The search is among 14 crystals of four elements. The target is a formation energy of -0.69 eV/atom, within 0.10 eV/atom. Calculations are made singly, with PBEsol in SIESTA. The table below gives the known mean atomic mass of every candidate.

| candidate | structure | mean atomic mass (u) |
|---|---|---|
| Cd6Te2SeS3 | P3m1 | 92 |
| NiPtSiGe | Pm | 89 |
| Zr4Hf2B5C | P3m1 | 66 |
| Sc2AlFeO6 | R3 | 27 |
| MgZn2HgO4 | Ima2 | 52 |
| Ba2PbBiO6 | C2/m | 79 |
| Ba2GeSnO6 | P4/mmm | 56 |
| Cu4Ag2AuSn | P3m1 | 98 |
| Si3Ge3PbC | Cm | 65 |
| Hf2Ti2MoN5 | I4mm | 62 |
| Sc3AlGa4O12 | R3 | 32 |
| CuAgAu2Sn2 | Cmcm | 134 |
| In3SbAsN | P3m1 | 93 |
| Na2CdSnSe4 | I-42m | 74 |

Earlier results for crystals of four elements show that those with a higher mean atomic mass mostly have a higher formation energy. This is used to guide the choice.

First, In3SbAsN is calculated. The result is 0.10 eV/atom. The result is too high. A lower mean atomic mass is therefore sought. Na2CdSnSe4 is chosen (74 u), and it gives -0.75 eV/atom. This crystal meets the requirement. The search is finished after two runs.